In this exercise, the electron affinity of 9 films with (001) faces is calculated candidate by candidate with PBE in the unnamed code, until one is found at 4.911 eV within 0.060 eV.

Earlier work has established the mean nearest-neighbour distance of all candidates. The values are as follows.

\begin{tabular}{lrrr}
\hline
candidate & crystal structure & film & mean nearest-neighbour distance (Å) \\
\hline
MgGeO3(001) & C2/m & 5.7 Å & 1.802 \\
HfTiO4(001) & P2/c & 10.2 Å & 1.901 \\
ScAlN2(001) & – & 9 Å, Al at the surface & 2.067 \\
Mg2ZnO3(001) & Immm & 4.5 Å & 2.096 \\
AgReO4(001) & I4\_1/a & 8.7 Å & 1.875 \\
SrMoO4(001) & I4\_1/a & 9.1 Å & 1.914 \\
SiO2(001) & P4\_2/mnm & 4.0 Å & 1.665 \\
GaMo4S8(001) & F-43m & 4.9 Å & 2.325 \\
SrMgO2(001) & Pnma & 17.1 Å & 2.121 \\
\hline
\end{tabular}

Among films with (001) faces, a larger mean nearest-neighbour distance has mostly gone together with a smaller electron affinity in earlier results. We use this tendency to choose among the candidates.

Starting with ScAlN2(001), we obtain 4.817 eV. The value lies below the target, which points to a crystal with a smaller mean nearest-neighbour distance. For SrMoO4(001), with 1.914 Å, the result is 3.523 eV. Contrary to the guide, the value for SrMoO4(001) departs from the target. The mean nearest-neighbour distance does not account for everything, and the search is continued. As the result is too low, we proceed to SiO2(001), whose mean nearest-neighbour distance of 1.665 Å is smaller. The calculation gives 5.051 eV. The value lies above the target, which points to a crystal with a larger mean nearest-neighbour distance. For MgGeO3(001), with 1.802 Å, the result is 4.884 eV. The result matches the target of 4.911 eV within the tolerance, so this is the crystal we were looking for.